We determine the pressure at which the density of AlGa2AsN4 (P-4m2) reaches 5.224 g/cm³ to within 0.020 g/cm³, using PET-OMat-S calculations in UPET 0.3.1. The settings considered here are limited to 0, 3, 6, 9 and 12 GPa.

A first run is performed at 0 GPa and gives 4.952 g/cm³. The result to date is too low. It is established that pressure raises the density, so the search continues with 6 GPa, for which a value of 5.147 g/cm³ is obtained.

From a linear estimate through the last two points, the target should lie at roughly 8.4 GPa. At 9 GPa, the closest available setting, we obtain 5.237 g/cm³. The result agrees with 5.224 g/cm³ to within the tolerance, so the search ends here, after three runs in total.

A chronological summary of all runs discussed above is provided in the table that follows.

```
pressure (GPa)  density (g/cm³)
0                         4.952
6                         5.147
9                         5.237
```